## Finding the biaxial strain in the (001) plane at which TiVO4 (I-4m2) reaches a target volume per atom

For TiVO4 (I-4m2), which biaxial strain in the (001) plane brings the volume per atom to 11.702 Å³, within 0.010 Å³? We calculate it with PET-OMat-S, using UPET. The available runs are at 0, +1.2, +2.4 and +3.6 % only.

The first run, at 0 %, gives 11.608 Å³. The current value is too low, and stretching a crystal usually gives it more volume. So the next run uses +1.2 %. The result is 11.701 Å³. That lands within the tolerance around the target 11.702 Å³, and we stop.